We want a crystal among 9 crystals of space group P4/mmm that contain oxygen whose density is 7.5 g/cm³ to within 0.3 g/cm³. Each candidate is calculated separately with PBE in the unnamed plane-wave code.

The mean atomic mass of each candidate is known in advance and given below.

| candidate | mean atomic mass (u) |
|---|---|
| LiTa4O | 124.5 |
| Cd3HgO4 | 75.2 |
| Zr2VP2O | 51.9 |
| ZnSbO | 67.7 |
| Sb2Te4O | 110.0 |
| Mg3S2O | 25.5 |
| B2N3O | 13.3 |
| Ti2NO | 31.4 |
| ScSi4O | 28.9 |

Among crystals of space group P4/mmm that contain oxygen, a higher mean atomic mass has mostly gone with a higher density in earlier results, and the search uses this.

The first candidate is Zr2VP2O, with a density of 5.1 g/cm³. This is too low, so the next candidate has a higher mean atomic mass: Cd3HgO4, at 75.2 u. It gives 9.0 g/cm³. A straight line through the last two results puts the target at a mean atomic mass of about 66.2 u. Of the remaining candidates, ZnSbO comes nearest (67.7 u) and gives 5.6 g/cm³. The search ends without a match. Based on the results so far and the rule guiding the search, the wanted crystal should have a mean atomic mass between 67.7 u and 75.2 u, but none of the untried candidates falls in that range. The closest result was that of Cd3HgO4, at 9.0 g/cm³.